## Search among crystals of space group I4mm for a crystal with a set Young's modulus

It is to be found which of 12 crystals of space group I4mm reaches a Young's modulus of 127.67 GPa to within 9.00 GPa. For this, MACE-MPA-0 calculations in MACE are run on one candidate at a time. The mean nearest-neighbour distance of each candidate, as known from earlier calculations, is listed in the following table.

| candidate | mean nearest-neighbour distance (Å) |
|---|---|
| Ca4BiAsO | 2.6273 |
| ZrTaCu | 2.7862 |
| Ba3TaRhO7 | 2.1991 |
| HfTiMoN3 | 2.1150 |
| CoNi2Mo2 | 2.5119 |
| Ca4BiPO | 2.5945 |
| ZrNbVN3 | 2.1056 |
| Ca4BiSbO | 2.7301 |
| SmNiPtSi2 | 2.4933 |
| Ba3RhSbO7 | 2.2045 |
| Al2NiAgRu | 2.5195 |
| TiTaNbC3 | 2.1932 |

Among crystals of space group I4mm, a larger mean nearest-neighbour distance has mostly been found together with a lower Young's modulus in earlier results. The choice of the next candidate is guided by this. A first calculation was made for SmNiPtSi2, giving 96.45 GPa. The value is too low. The search moves to a smaller mean nearest-neighbour distance. For Ba3RhSbO7, with 2.2045 Å, the result is 118.42 GPa. To bring the result up, a candidate with a smaller mean nearest-neighbour distance is needed. The next calculation is for TiTaNbC3, with a mean nearest-neighbour distance of 2.1932 Å, and gives 514.39 GPa. That is too high, so the next candidate should have a larger mean nearest-neighbour distance: Ba3TaRhO7, with a mean nearest-neighbour distance of 2.1991 Å. It gives 122.04 GPa. This is the crystal that was looked for, and no further candidates are examined. In total, four runs were required.